**Tuning the mean nearest-neighbour distance of BaTe (rock salt) through the biaxial strain in the (110) plane**

Which biaxial strain in the (110) plane gives BaTe (rock salt) a mean nearest-neighbour distance of 3.47 Å? We accept any result within 0.01 Å. To find out, we run rev-vdW-DF2 calculations in CP2K 2026.2. Keep in mind that only a few settings are available. They are -1.5, 0, +1.5 and +3 %.

First we try +1.5 %. We obtain 3.53 Å. The current value is too high. Here the physics helps, since stretching a crystal usually moves its atoms apart. The next setting is therefore -1.5 %. It gives 3.47 Å. We are done. The run at -1.5 % gives 3.47 Å, close enough to 3.47 Å. In total we needed two runs.